The question addressed here is what biaxial strain in the (001) plane gives Al4SiGeS10 (Pmn2_1) an effective hole mass of 2.11 mₑ, within 0.01 mₑ. It is answered by a sequence of PBE calculations in GPAW. Calculations are available only at the following settings: -0.8, 0, +0.8 and +1.6 %.

A first calculation at +0.8 % returns 1.98 mₑ. The value is too low, and one run alone does not indicate how the setting should change. A second calculation at 0 % yields 1.89 mₑ. The straight line defined by the last two runs meets the target at approximately +1.96 %. The next run is therefore made at +1.6 %, the nearest available setting, giving 2.11 mₑ. The result is within the tolerance, so no further run is needed. In total, three runs were made.